The aim is to find the biaxial strain in the (001) plane at which ZnCdSeS (Pmm2) has a strain normal to the plane of -1.876 %, to within 0.200 %. Calculations use PBE in VASP. Only the settings -1.6, -0.8, +0.8 and +1.6 % can be used.

The first run, at +0.8 %, gives -1.002 %.

The last result is too high, and a crystal that is stretched in a plane usually gets thinner across it. The next setting is +1.6 %. It yields -2.016 %. That is close enough to -1.876 %. No further runs are needed.